At which biaxial strain in the (11-20) plane does the band gap of Sc2GaInO6 (R3) come to 3.818 eV, within 0.004 eV? This is determined below with PBE in CP2K. Prior to these calculations, the structures were relaxed with PBEsol. The settings considered here are restricted to -2, -1, 0, +1 and +2 %.

The first run, at 0 %, yields 3.793 eV.

As the value lies below the target and one run alone does not indicate the trend, +1 % is tried next, giving 3.709 eV.

As the last step led away from the target, the setting is moved the other way, to -1 %, resulting in 3.815 eV.

This meets the target: at -1 %, a value of 3.815 eV is obtained, after three runs in total.